Setting the biaxial strain in the (0001) plane to match a wanted volume per atom for GaInSb2 (P3m1)

We want to find the biaxial strain in the (0001) plane at which GaInSb2 (P3m1) has a volume per atom of 31.8 Å³, give or take 0.1 Å³. The runs use PBEsol in GPAW 26.7.0. Calculations are possible at -1, 0, +1 and +2 %, and at no other settings.

The first run, at 0 %, gives 31.4 Å³. We know that stretching a crystal usually gives it more volume. With the current value too low, the workflow steps to +2 % and obtains 32.3 Å³. Going by a straight line through the two latest results, the target should be at roughly +0.9 %. So we take +1 %, the nearest available, and obtain 31.8 Å³. Since the value is within the tolerance, the workflow stops at this point.

All runs are summarised in the following table, kept in the order in which they ran.

| strain (%) | volume per atom (Å³) |
|---|---|
| 0 | 31.4 |
| 2 | 32.3 |
| 1 | 31.8 |